Using Quantum ESPRESSO with PBEsol, we change the share of Cd replaced by Zn for CdTe (zinc blende) until its band gap lies within 0.02 eV of 0.70 eV. Calculations are limited to the settings 0, 25, 50, 75 and 100 %.

The run at 25 % comes first and returns 0.74 eV. The result is above the target, and the direction to move is not yet known. A run at 75 % gives 1.01 eV. Wrong direction. The run at 0 %, on the opposite side, gives 0.62 eV. No setting reaches the target 0.70 eV within the tolerance. The target lies between the results for the neighbouring settings 0 % and 25 %, and the closer one is 25 % with 0.74 eV. Linear interpolation puts the target at about 17 %.